At which pressure does the density of ZnCdSn2O4 (Imm2) reach 6.127 g/cm³, within 0.050 g/cm³? Calculations with rev-vdW-DF2 in VASP 6.6.1 answer this. Runs could be performed at 0, 1.5, 3 and 6 GPa and at no other settings.

To begin with, a run at 0 GPa gives 5.817 g/cm³. Here the value was too low, and pressure raises the density. The next setting chosen on that basis was 3 GPa, giving 6.378 g/cm³. The last two runs, joined by a straight line, point to about 1.7 GPa. The closest available setting, 1.5 GPa, gives 6.136 g/cm³. That result is within the tolerance, and no further runs were needed.